At what biaxial strain in the (100) plane does the mean nearest-neighbour distance of Sr2CoNiO6 (P4/mmm) reach 2.0108 Å, within 0.0020 Å? Calculations with PBEsol in VASP answer this. Runs are available only at -3.6, -2.4, -1.2 and 0 %.

The search starts at 0 %. The result there is 2.0360 Å.

The last result was too high. The choice of the next setting follows from the fact that stretching a crystal usually moves its atoms apart. That setting is -1.2 %. It yields 2.0241 Å.

The next setting comes from a straight line through the last two runs, which gives about -2.5 %. The nearest available choice is -2.4 %. The run there gives 2.0109 Å.

This is within the tolerance of the target. The search ends.